**Which of the crystals of three elements has the target minimum direct gap?**

We look for a crystal with a minimum direct gap of 2.815 eV, give or take 0.100 eV, among 13 crystals of three elements. The minimum direct gap is computed for one candidate after another, with PBEsol in SIESTA. The geometries come from an earlier relaxation with r2SCAN. For every candidate, the mean atomic mass is known in advance. Here they are:

| candidate | structure | mean atomic mass (u) |
|---|---|---|
| LaInO3 | Pnma | 60.35 |
| CuSbS2 | Pnma | 62.36 |
| HfGeO3 | cubic perovskite | 59.82 |
| Al4Sb3As | R3m | 68.52 |
| Mg6ZnO7 | R-3m | 23.09 |
| YAl4N5 | C2/m | 26.69 |
| GaAlAs2 | P3m1 | 61.64 |
| Ge3SnO8 | Pmmm | 38.72 |
| Zr2TiO6 | P-3m1 | 36.26 |
| Al2SbP | P3m1 | 51.67 |
| Ta3NbO10 | Pmm2 | 56.84 |
| CrMoO6 | Amm2 | 30.49 |
| LiMnF3 | R-3 | 23.77 |

In earlier results for crystals of three elements, the ones whose mean atomic mass is higher mostly have a minimum direct gap that is smaller, so the mean atomic mass is a useful guide here. First up is Al2SbP, with a minimum direct gap of 0.323 eV. Too low a value calls for a lower mean atomic mass. The candidate LiMnF3, with 23.77 u, is calculated next and gives 2.882 eV. That matches the target of 2.815 eV, and the search ends after two runs.